Determination of the biaxial strain in the (11-20) plane at which Tl9Sb2AsS9 (P3m1) attains a given band gap

For Tl9Sb2AsS9 (P3m1), the band gap depends on the biaxial strain in the (11-20) plane. The aim is to find the setting that gives 2.136 eV within a tolerance of 0.006 eV, and HSE06@PBE calculations in GPAW are used for this. All structures used here had been relaxed beforehand, with PBE. The settings at which a calculation may be performed are restricted to 0, +1, +2 and +3 %.

At 0 %, the calculation yields 2.095 eV. At the first setting, which lies at one end of those available, the value is too low. It follows that the next candidate is +1 %. This run gives 2.136 eV. The target of 2.136 eV is thus met within the tolerance, and the search is complete after two runs.